**Selecting from crystals of space group Pbam by maximum zone-centre phonon frequency without LO shift**

Which of 10 crystals of space group Pbam has a maximum zone-centre phonon frequency without LO shift of 266.66 cm⁻¹, within 20.00 cm⁻¹? The maximum zone-centre phonon frequency without LO shift is calculated for one candidate at a time with PBEsol in VASP 6.6.1.

The table below gives the known mean atomic mass for every candidate.

```
candidate  mean atomic mass (u)
Cs2HgSe2                    125
BaTa2O6                      66
Zn2SiO4                      32
Ta2S5                        75
Ba2PbO4                      78
Ta2O5                        63
Sr2PbO4                      64
Ca2PbO4                      50
RbTe                        107
Cs2HgS2                     106
```

Previous calculations on crystals of space group Pbam show that a lower maximum zone-centre phonon frequency without LO shift is mostly found together with a higher mean atomic mass. The next candidate is chosen with this in mind.

The first candidate is Ca2PbO4, with a maximum zone-centre phonon frequency without LO shift of 538.38 cm⁻¹. The result is too high, so a crystal with a higher mean atomic mass is taken next: Ba2PbO4, with a mean atomic mass of 78 u. It gives 494.24 cm⁻¹. The value lies above the target. Moving to a higher mean atomic mass, the next choice is Cs2HgS2 (mean atomic mass: 106 u), with the result 371.80 cm⁻¹. Since the value exceeds the target, the next candidate has a higher mean atomic mass. This is Cs2HgSe2 (125 u), which yields 255.89 cm⁻¹. This is the crystal that was sought, and the search ends here.